# The change in volume per atom of WS3 (P4/nmm) as a function of the pressure

The target is a change in volume per atom of -4.954 % for WS3 (P4/nmm), with a tolerance of 0.600 %. The setting to be varied is the pressure. All runs use PBE+D3(BJ) in VASP. Only the settings 1.5, 3, 4.5 and 6 GPa can be computed. Values between them are not available.

At 3 GPa, the starting point, the value is -8.921 %. The value is too low, but one run gives no direction. A further run at 6 GPa is needed. It yields -16.378 %. A straight line through the two latest results suggests about 1.4 GPa. Since 1.5 GPa is the nearest setting, we run there. It gives -5.363 %. The result is close enough to -4.954 %. The search is complete after three runs.